# Si5SnC6 (C2): locating a target lattice parameter b as a function of pressure

The pressure required for the lattice parameter b of Si5SnC6 (C2) to reach 4.4433 Å, within a tolerance of 0.0060 Å, is located by a series of PBEsol runs in GPAW. Calculations were restricted to 0, 5, 10, 15 and 20 GPa.

A value of 4.4760 Å results from the initial calculation at 0 GPa.

Because pressure usually shortens the lattice parameters and the current value was too high, 10 GPa was chosen for the next run, giving 4.4104 Å.

A linear estimate from the last two runs places the target near 5.0 GPa, so the closest available setting, 5 GPa, is used next and yields 4.4416 Å.

The target of 4.4433 Å is thus met at 5 GPa, with 4.4416 Å, after three runs.